### Tuning the volume per atom of ZrTi3N4 (C2/m) by biaxial strain in the (010) plane

At which biaxial strain in the (010) plane does the volume per atom of ZrTi3N4 (C2/m) reach 10.723 Å³, within 0.020 Å³? PBE calculations in VASP answer this. No setting other than 0, +1, +2 and +3 % can be run.

The first run, at 0 %, gives 10.282 Å³. The current result is too low. Because stretching a crystal usually gives it more volume, the step goes to +2 %. It gives 10.564 Å³.

A straight line through the last two runs reaches the target near +3.1 %. The nearest available setting is +3 %, which gives 10.711 Å³. That meets the target 10.723 Å³ within the tolerance. Search complete after three runs.

The following table gives every run described above, listed in the order of execution.

```
strain (%)  volume per atom (Å³)
0                         10.282
2                         10.564
3                         10.711
```